**Picking a crystal by its estimated Vickers hardness among crystals that contain boron**

Which of these 11 crystals that contain boron has an estimated Vickers hardness of 4.5 GPa, within 1.0 GPa? We'll check them one by one, using r2SCAN in the unnamed code.

Earlier calculations gave the bulk modulus for every candidate. The table lists them.

```
candidate	structure	bulk modulus (GPa)
AlB2Sb3	C222_1	81
Al2B4Sb2AsP3	Cm	105
In3BAs2P2	R3m	70
Al2GaInB2Sb6	C2	62
Al2B4Sb2As3P	Cm	100
B6PN5	Cm	317
AlB2SbAsP	Cm	102
AlIn2BP4	Cm	83
GaBP2	P3m1	113
B6AsN5	Cm	293
InBSbP	R3m	77
```

Earlier results for crystals that contain boron show a pattern. Those with a higher bulk modulus mostly have a higher estimated Vickers hardness. We use that to pick the next candidate.

1. Start with Al2B4Sb2As3P. It comes out at 11.3 GPa.
2. The value is too high, so we move to a lower bulk modulus. We take Al2GaInB2Sb6 (62 GPa) and get 5.5 GPa.

That matches 4.5 GPa. This is the one. It took two runs.